We searched for the biaxial strain in the (001) plane that brought the minimum direct gap of AlAgMo2O8 (P2) to 2.781 eV, to within 0.030 eV, using HSE06@PBE calculations in GPAW. Before these calculations, the crystal structures had been relaxed with PBE. Only a fixed set of settings was available for the simulations: -4.5, -3, -1.5 and 0 %.

The first run, at -3 %, gave 2.451 eV. That was too low, and a single run could not show which way to go, so a second run followed at 0 %. It gave 2.783 eV. This matched 2.781 eV closely enough, and the search was complete. Between the runs, the precise target of 2.781 eV corresponded to roughly -0.02 %.